Which of 9 crystals of space group I4mm has a volume per atom of 15.1 Å³, within 0.3 Å³? We calculate the volume per atom one candidate at a time with PET-OMat-S in UPET 0.3.1.

The mean atomic mass is already known for each candidate and is listed below.

| candidate | mean atomic mass (u) |
|---|---|
| Ru8Ge2BP | 83.0 |
| VW2Si3Ge3 | 80.1 |
| NbW2Si3Ge3 | 84.7 |
| TaW2Si3Ge3 | 94.5 |
| SrAuSi3 | 73.8 |
| SnPb2TeS2 | 120.8 |
| FeNi3Pt | 85.4 |
| ZrVHg | 114.3 |
| AlCoCu | 49.8 |

Earlier results for crystals of space group I4mm show that those with a higher mean atomic mass mostly have a larger volume per atom, which guides our choice among them. ZrVHg comes first, and its volume per atom is 19.1 Å³. The result is above the target. Next is TaW2Si3Ge3, with a lower mean atomic mass of 94.5 u, giving 14.9 Å³. This crystal fits the search, and no further candidates need to be checked.